Suppose we need HfP2S6 (Fdd2) with a strain normal to the plane of 0.20 %, within 0.04 %. Which biaxial strain in the (001) plane achieves this? Calculations with r2SCAN in VASP will tell. Calculations are available only at the following settings: -1, -0.5, +0.5 and +1 %.

At +1 %, the first result is -0.38 %. So far the result is too low. We know that a crystal that is stretched in a plane usually gets thinner across it. Following that, the next run uses +0.5 % and yields -0.17 %. From a linear estimate based on the last two results, the target lies near -0.38 %. At -0.5 %, the closest setting, the result is 0.19 %. The search ends at -0.5 % with 0.19 %, after three runs.